For H3C4S2NO (P-1), the goal is a band gap of 1.482 eV, with a tolerance of 0.040 eV. The setting to vary is the pressure, and each run is an mTASK calculation in VASP. Before these calculations, the crystal structures were relaxed with HSE06+D3. The available runs cover 0, 1.5, 3 and 6 GPa and nothing in between.

The search opens at 0 GPa, where the result is 1.902 eV. An extreme setting was tried first, and the result was too high. The settings on the far side of it do not exist, so the search turns to 1.5 GPa. This run gives 1.651 eV. Drawing a straight line through the last two points puts the target near 2.5 GPa. The closest setting we can use is 3 GPa, and it yields 1.455 eV. With the target reached within the tolerance, no further runs are needed. In total the search took three runs.